Out of 12 crystals that contain copper we seek one whose formation energy is −0.345 eV/atom to within 0.060 eV/atom, computing the formation energy for one candidate at a time with PBE in Quantum ESPRESSO.

Earlier calculations give the mean nearest-neighbour distance for every candidate, as the following table shows.

```
candidate           mean nearest-neighbour distance (Å)
MnCuS2 (R-3m)                                    2.4898
LiCuH2 (R-3m)                                    1.6304
ScCo2CuS4 (P4/mmm)                               2.3559
Al2CuAg (P-6m2)                                  2.6489
CoCu6Ag (P4/mmm)                                 2.5488
CuHg2Ru (P4/mmm)                                 2.8053
Al2CoCu (P4/mmm)                                 2.5027
CaCu2O3 (Pmmn)                                   1.9432
Ti2GaCu (P4/mmm)                                 2.7209
ScAlCu2O4 (C2/m)                                 1.8961
CoNiCuIr (Pmm2)                                  2.5459
NiCuSn (I4/mmm)                                  2.5609
```

The choice of candidates is guided by a trend seen in earlier results for crystals that contain copper: where the mean nearest-neighbour distance is larger, the formation energy is mostly higher as well. We start with Ti2GaCu. Its formation energy comes out as −0.284 eV/atom. Since the value is too high, the next crystal should have a smaller mean nearest-neighbour distance. The choice is Al2CuAg, at 2.6489 Å, and it yields −0.072 eV/atom. This runs against the rule of thumb: the result for Al2CuAg lies further from the target. The mean nearest-neighbour distance is therefore not the only thing that matters, and the search proceeds. Since the value is too high, the next crystal should have a smaller mean nearest-neighbour distance. The choice is Al2CoCu, at 2.5027 Å, and it yields −0.391 eV/atom. With this the search is complete. This crystal meets the target of −0.345 eV/atom within the tolerance.